**In search of the right pressure: the minimum direct gap of NaLiAs2F12 (R-3m)**

For NaLiAs2F12 (R-3m), I searched for the pressure that sets its minimum direct gap to 7.34 eV, within 0.02 eV, using HSE06@PBE in GPAW. All structures were first relaxed with PBE, and the calculations start from those. The settings available to me were limited to 0, 1.5, 3, 4.5 and 6 GPa.

My first run, at 3 GPa, gives 7.44 eV.

That is too high, and one run does not tell me which way to go, so I tried 1.5 GPa next. It gives 7.34 eV. This falls within the tolerance, and I stopped there.